# Screening crystals that contain indium by elastic constant C13

The target is an elastic constant C13 of 154.31 GPa, with a tolerance of 4.00 GPa. There are 12 crystals that contain indium to choose from. Each elastic constant C13 comes from a PBEsol calculation in Quantum ESPRESSO.

The table below lists the mean nearest-neighbour distance of each candidate. These values come from earlier calculations.

| candidate | mean nearest-neighbour distance (Å) |
|---|---|
| Al2GaInO6 (R3) | 1.91 |
| Sc2Al3InN6 (P-3m1) | 2.12 |
| AlGaIn2Sb4 (P3m1) | 2.71 |
| In2Te5 (I4/m) | 2.86 |
| AlIn2P3 (I-4m2) | 2.46 |
| Y2ScInN4 (R3m) | 2.33 |
| YInN2 (P3m1) | 2.18 |
| InBN2 (P-4m2) | 1.77 |
| AlGa3In2N6 (P31m) | 1.95 |
| LiInSe2 (R-3m) | 2.76 |
| ScInCu2O4 (R-3m) | 1.90 |
| InAs (wurtzite) | 2.63 |

Among crystals that contain indium, a larger mean nearest-neighbour distance usually goes with a lower elastic constant C13. The search uses this to pick the next candidate.

The search starts with Al2GaInO6. The result is 115.85 GPa. This lies below the target. Next is InBN2, whose mean nearest-neighbour distance is smaller, at 1.77 Å. Its result is 155.23 GPa. This crystal meets the target. No further candidates were checked.